We seek, among 11 films that contain sulfur, a crystal whose electron affinity is 4.66 eV, to within 0.05 eV. Candidates are calculated one after another with PBEsol in GPAW 26.7.0. The band gap of each candidate has been calculated before. The table that follows reports these results.

| candidate | crystal structure | film | band gap (eV) |
|---|---|---|---|
| Mg3ZnS4(11-20) | P-6m2 | 4.2 Å | 2.649 |
| KCuS2(100) | Cmcm | 13.5 Å | 0.306 |
| Mg3TeSeS(100) | Imm2 | 8.5 Å | 2.154 |
| Ga2S3(010) | Cc | 9.6 Å | 1.907 |
| InS(001) | Pnnm | 7.9 Å | 1.248 |
| MgS(11-20) | wurtzite | 14.1 Å | 3.360 |
| MgCdS2(110) | P4/mmm | 15.9 Å | 0.207 |
| In2CuPS2(100) | I-4m2 | 4.0 Å | 0.830 |
| BaSnS2(010) | – | 12 Å, Ba at the surface | 1.718 |
| Zn3HgS4(010) | Cm | 3.9 Å | 2.551 |
| Cd4Se3S(010) | Cm | 6.4 Å | 1.810 |

Among films that contain sulfur, a larger band gap has in earlier results mostly gone together with a smaller electron affinity. The search draws on this tendency.

The search starts with MgS(11-20). The result is 3.15 eV. This is too low, so a crystal with a smaller band gap comes next. It is InS(001), with a band gap of 1.248 eV, and it gives 4.31 eV. By a linear estimate from the last two results, the target corresponds to a band gap near 0.611 eV. The closest remaining candidate is In2CuPS2(100) (0.830 eV), which yields 4.24 eV. Against the rule of thumb, In2CuPS2(100) lies further from the target than before. The band gap is therefore not the only influence. The search goes on. The next candidate, KCuS2(100), has a smaller band gap of 0.306 eV, since the last result was too low. It gives 4.41 eV. Too low a result points to a crystal with a smaller band gap. The choice is MgCdS2(110), with 0.207 eV. It yields 4.64 eV. The result falls within the tolerance around the target. This crystal is therefore the one looked for, found after five runs.